### Screening crystals of space group P3m1 by maximum zone-centre phonon frequency without LO shift

Among 12 crystals of space group P3m1, the one with a maximum zone-centre phonon frequency without LO shift of 430.5 cm⁻¹, within 20.0 cm⁻¹, is sought. The maximum zone-centre phonon frequency without LO shift is calculated for one candidate at a time, with PBEsol in Quantum ESPRESSO. The bulk modulus of each candidate is known from earlier calculations. The values are listed below.

| candidate | bulk modulus (GPa) |
|---|---|
| GaBPN | 167.66 |
| TaWN | 315.27 |
| CdGeN2 | 129.32 |
| ZnBeS2 | 85.83 |
| AlBPN | 170.96 |
| TiZnN2 | 215.39 |
| Cd2SeS | 56.13 |
| InB2N3 | 230.97 |
| Zn2HgS3 | 70.92 |
| AlGaInP3 | 78.23 |
| Cd4TeSe2S | 49.77 |
| InB2AsP2 | 95.49 |

Among crystals of space group P3m1, a higher bulk modulus has mostly been found together with a higher maximum zone-centre phonon frequency without LO shift. The choice of candidates is guided by this. For Cd2SeS, taken first, a maximum zone-centre phonon frequency without LO shift of 262.0 cm⁻¹ is found. The value is too low. The next candidate, InB2AsP2, has a higher bulk modulus (95.49 GPa). For it, 709.0 cm⁻¹ is obtained. The last two results are joined by a straight line. It meets the target near a bulk modulus of 70.97 GPa. So Zn2HgS3 is taken, at 70.92 GPa, and gives 336.4 cm⁻¹. A linear estimate points to a bulk modulus of about 77.13 GPa. Among the remaining crystals, AlGaInP3 is closest (78.23 GPa). For it, 436.4 cm⁻¹ is found. The target is met by AlGaInP3, with 436.4 cm⁻¹. In all, four runs were made.